I searched for the thickness of a film with (10-10) faces that gave ZnTe (wurtzite) a minimum direct gap of 2.2 eV within 0.1 eV, calculating each setting with PBE+D3(BJ) in VASP. Before these runs, the structures had already been relaxed with PBEsol. The set of settings open to calculation was 3.7, 7.4, 11.1 and 14.8 Å, and nothing else.

The starting point was 7.4 Å, and the run there gave 1.8 eV. Too low, and one point was not enough to know the direction. A second run at 3.7 Å gave 2.2 eV. That matched the target of 2.2 eV within the tolerance, so I stopped.